**Search among silicon-doped crystals for a wanted maximum gap near the Fermi level**

The task was to find which of 14 silicon-doped crystals had a maximum gap near the Fermi level of 4.55 eV, within 0.10 eV. The maximum gap near the Fermi level was calculated with r2SCAN+D3(BJ) in the unnamed code for one candidate at a time.

For each candidate, the distance to the site's neighbours was available from previous calculations. These values are listed here.

```
candidate  crystal structure                      defect  mean distance to neighbours (Å)
Ga4Te3S                   Cm  Si-doped, cell of 32 atoms                           2.5287
AlInO3              P6_3/mmc  Si-doped, cell of 30 atoms                           1.7599
AlGa3P4                P-4m2  Si-doped, cell of 32 atoms                           2.3839
AsPO4                   Pnma  Si-doped, cell of 48 atoms                           1.6248
BaHfN2                P4/nmm  Si-doped, cell of 32 atoms                           2.5283
ZnGeAs2                I-42d  Si-doped, cell of 40 atoms                           2.3624
YScInN3                 I4mm  Si-doped, cell of 30 atoms                           2.5883
TiPBr                   P3m1  Si-doped, cell of 27 atoms                           2.5280
HfS3                  P2_1/m  Si-doped, cell of 32 atoms                           2.7764
MoSe2               P6_3/mmc  Si-doped, cell of 24 atoms                           2.3875
ZnGeN2                Pna2_1  Si-doped, cell of 32 atoms                           2.2485
ZnSnP2                 P-4m2  Si-doped, cell of 32 atoms                           2.4535
Bi2Te2S                 R-3m  Si-doped, cell of 35 atoms                           2.9719
Al2GaTe3                C2/m  Si-doped, cell of 36 atoms                           2.5596
```

For silicon-doped crystals, earlier results had shown that the distance to the site's neighbours and the maximum gap near the Fermi level mostly moved in opposite directions, with a larger distance to the site's neighbours giving a smaller maximum gap near the Fermi level. We relied on this when choosing.

The calculation for the first candidate, Si-doped HfS3, gave 0.39 eV.

The result was below the target, and we moved to a smaller distance to the site's neighbours with Si-doped AsPO4 (1.6248 Å), which gave 4.59 eV.

This crystal met the requirement, and no further candidates were checked.